## The Young's modulus of crystals of space group Cm: selecting a candidate with a desired value

The aim here is to identify, among 13 crystals of space group Cm, a crystal whose Young's modulus equals 127 GPa within 4 GPa. Candidates are calculated one after another with SevenNet-0+D3(BJ) in SevenNet. The mean nearest-neighbour distance of each candidate is known from earlier calculations and is listed below.

```
candidate       mean nearest-neighbour distance (Å)
MgZrTa2O8                                     1.956
ZrHf2Se4S2                                    2.593
Si3Ge3As2P4                                   2.317
Al2Ga2Sb3As                                   2.563
AlInO3                                        1.902
PtSn2SeS5                                     2.473
NaLi3Ta2Nb2O12                                1.912
Y2SiGeO7                                      1.790
Al2GaTl3TeSe5                                 2.510
HfTi2VO8                                      1.882
ScGa2InO6                                     1.942
Sc2AlGaO6                                     1.926
Bi4TeSe5                                      2.914
```

Earlier results for crystals of space group Cm show that those with a larger mean nearest-neighbour distance mostly have a lower Young's modulus, and this guides the choice of candidates.

The search begins with NaLi3Ta2Nb2O12, whose Young's modulus is calculated to be 44 GPa. This result is too low, so a crystal with a smaller mean nearest-neighbour distance is taken next: Y2SiGeO7, with a mean nearest-neighbour distance of 1.790 Å. It gives 127 GPa. This identifies the crystal sought, and the search concludes after two runs.